We search for the strain along [001] under uniaxial stress that brings the volume per atom of WMo3 (P2/m) to 15.90 Å³ within 0.02 Å³, using EAM in LAMMPS. The setup permits calculations at -2.4, -1.2, 0, +1.2 and +2.4 % and at no other settings.

We start at 0 % and obtain 15.75 Å³. The current result is too low, and stretching a crystal usually gives it more volume. The search therefore tries +1.2 % next and obtains 15.83 Å³. A straight line through the last two runs reaches the target at about +2.3 %. The nearest available setting is +2.4 %, which gives 15.91 Å³. That meets the target of 15.90 Å³ within the tolerance, and the search stops.